Target: a formation energy of -2.1250 eV/atom within 0.0800 eV/atom. Candidates: 15 crystals that contain zinc. Calculations: MACE-MPA-0, MACE 0.3.16, one at a time.

The volume per atom of each candidate is known from earlier calculations:

| candidate | structure | volume per atom (Å³) |
|---|---|---|
| Ca3Zn4As4 | Immm | 21.2 |
| Zn2SnS3 | P3m1 | 23.7 |
| TaZn3 | Cu3Au type | 15.2 |
| ZnAlGaO4 | R3m | 10.7 |
| ZnSnO3 | R-3 | 11.9 |
| Zn3Ni12Ge | Im-3m | 11.4 |
| Zn3CdO4 | Pm | 13.4 |
| Zn3Te2Se | P-3m1 | 22.3 |
| Mg2ZnO3 | P3m1 | 12.2 |
| MgZn7S8 | P3m1 | 20.6 |
| CaMgZnN2 | P2/c | 12.9 |
| Mg2Zn2SiGeO8 | Imm2 | 10.3 |
| Zn4TeS3 | Amm2 | 22.4 |
| LaZn2InAs | P4/nmm | 22.5 |
| Zn2TeSe | P3m1 | 26.7 |

In earlier results for crystals that contain zinc, the formation energy is mostly higher where the volume per atom is larger. This is used to select among the candidates.

Run 1, MgZn7S8: -0.8850 eV/atom. Since the last result is too high, the next candidate has a smaller volume per atom: Zn3Ni12Ge, at 11.4 Å³, giving -0.1567 eV/atom. Against the rule of thumb, Zn3Ni12Ge moved the result away from the target. Volume per atom alone does not decide, and the search goes on. Since the last result is too high, the next candidate has a smaller volume per atom: Mg2Zn2SiGeO8, at 10.3 Å³, giving -2.2744 eV/atom. The last two results, joined by a straight line, place the target near a volume per atom of 10.4 Å³. ZnAlGaO4, with 10.7 Å³, comes nearest and gives -2.1780 eV/atom. The target is -2.1250 eV/atom, and this crystal meets it. Total: four runs.